Pressure as a control of the band gap in ScAlIn2O6 (R3)

At which pressure does the band gap of ScAlIn2O6 (R3) come to 3.310 eV, within 0.020 eV? We answer this with PBEsol calculations in GPAW. Calculations are available only at 0, 5, 10 and 15 GPa.

A first run at 0 GPa returns 2.866 eV. At the extreme setting the first result was too low, which leaves settings on one side only. The next run, at 5 GPa, gave 3.035 eV.

From the last two runs, a linear estimate puts the target at about 13.1 GPa. The closest available setting is 15 GPa, which gives 3.305 eV. This result lies within the tolerance, which ends the search after three runs.